## A target electron affinity among films that contain oxygen

Target: an electron affinity of 1.95 eV, within 0.10 eV. Candidates: 12 films that contain oxygen. Each is calculated in turn with LDA in CP2K. Below is the band gap for each candidate, as found in earlier calculations.

```
candidate      crystal structure                     film  band gap (eV)
ZrSiO4(001)                    –    8 Å, O at the surface            4.0
LaCuO2(11-20)               R-3m                    3.9 Å            2.5
ZnCdO2(11-20)                  –   8 Å, Cd at the surface            0.7
LaYO3(11-20)                P3m1                    5.7 Å            2.5
CaSnO3(10-11)                R-3                   13.6 Å            2.2
CdGeO3(11-20)               R-3c                    7.9 Å            1.1
TiSiO4(100)                 Cmmm                    6.2 Å            3.2
YPO4(110)               I4_1/amd                    9.7 Å            4.8
Al2O3(100)                  C2/m                   17.4 Å            4.5
SiO2(100)                      –    8 Å, O at the surface            6.8
Al5GaO9(0001)                  –  13 Å, Ga at the surface            4.1
TiO2(100)                   Pbcn                    9.1 Å            2.4
```

Earlier results for films that contain oxygen suggest that a larger band gap usually comes with a smaller electron affinity. The search uses this.

First: Al5GaO9(0001). Result: 2.66 eV.

The result exceeds the target, so a crystal with a larger band gap follows. YPO4(110), with 4.8 eV, gives 2.92 eV.

Contrary to the guide, YPO4(110) moves the result away from the target. Other factors besides the band gap matter here. The search continues. Since the value is too high, SiO2(100) is tried next for its larger band gap of 6.8 eV. It gives 1.93 eV.

That matches 1.95 eV within the tolerance. The search stops after three runs.